Calculations with PBE in VASP 6.6.1 were made, one candidate at a time, to find which of 13 crystals of space group P1 had a minimum direct gap of 2.42 eV within 0.10 eV. Values of the mean nearest-neighbour distance from earlier calculations are given below for all candidates.

| candidate | mean nearest-neighbour distance (Å) |
|---|---|
| Li3TaTe4O12 | 1.913 |
| Si2GeSn3O12 | 1.754 |
| ZrHfSi2O8 | 1.708 |
| GeSnSb4S8 | 2.455 |
| Li3VTe4O12 | 1.878 |
| Ga3In5O12 | 2.040 |
| CdSiGeSnO7 | 1.775 |
| YScNb2O8 | 2.014 |
| Si5Ge7P16 | 2.289 |
| TaNb2VO10 | 1.817 |
| Mg4SiGe3N8 | 1.890 |
| Ga4In4As3P5 | 2.470 |
| Li3NbTe4O12 | 1.908 |

For crystals of space group P1, a larger mean nearest-neighbour distance had mostly gone with a smaller minimum direct gap in earlier results, and this was used to decide which candidate to try.

First, TaNb2VO10 was calculated: 1.62 eV. Too low, so the search moved to a smaller mean nearest-neighbour distance, choosing ZrHfSi2O8 at 1.708 Å. It gave 4.80 eV. A straight line through the last two results put the target at a mean nearest-neighbour distance of about 1.790 Å. Of the candidates left, CdSiGeSnO7 came nearest, at 1.775 Å, and gave 2.24 eV. From the last two results, a linear estimate placed the target near a mean nearest-neighbour distance of 1.770 Å. The candidate closest to this, Si2GeSn3O12 with 1.754 Å, gave 2.47 eV. That result was within the tolerance, and the search among the crystals ended with this one.